Finding the share of Te replaced by Se that gives Bi2Te2S (R-3m) the lattice parameter c I want

The aim is to locate the share of Te replaced by Se for which the lattice parameter c of Bi2Te2S (R-3m) comes to 9.94 Å within 0.03 Å, using rev-vdW-DF2 in VASP. Runs are only possible at 0, 25, 50, 75 and 100 %, so the answer has to come from one of those settings.

The search begins at 50 %, which gives 10.06 Å. That is higher than wanted. To find out in which direction to move, a second run was done at 75 %, with the result 9.96 Å. This is close enough to the target of 9.94 Å, and the search ends after two runs.